Finding the strain along [100] under uniaxial stress that gives Ni3Sn2Bi2 (Cm) the wanted transverse strain

At which strain along [100] under uniaxial stress does the transverse strain of Ni3Sn2Bi2 (Cm) reach 0.29 %, within 0.05 %? We answer this with PBE calculations in CP2K. We pick the answer from -2, -1, +1 and +2 %, because those are the only settings we can run.

At +1 %, the first calculation yields -0.26 %. The current value is too low. Physics tells us that a crystal that is stretched in one direction usually shrinks across it. On that basis we pick -2 % next and get 0.56 %. A straight line through the last two runs reaches the target at about -1.0 %. The nearest available setting is -1 %, which gives 0.28 %. That is within the tolerance, so no further runs are needed.

For reference, the next table shows each run from this page in the order in which it was made.

| strain (%) | transverse strain (%) |
|---|---|
| 1 | -0.26 |
| -2 | 0.56 |
| -1 | 0.28 |